**Mean nearest-neighbour distance of YN (rock salt) versus share of Y replaced by Lu: search for a target value**

For YN (rock salt), the share of Y replaced by Lu giving a mean nearest-neighbour distance of 2.359 Å (within 0.005 Å) is determined by PET-MAD-S 1.6 calculations in UPET. The available settings are limited to 0, 25, 50 and 100 %.

The first run, at 50 %, gives 2.408 Å. The result exceeds the target, but one run cannot show the direction. A second run, at 0 %, yields 2.454 Å. The result moved away from the target, so the next run is at 100 %, on the other side, giving 2.357 Å. The result is within tolerance, which ends the search after three runs. An interpolation between runs gives about 98.0 % for exactly 2.359 Å.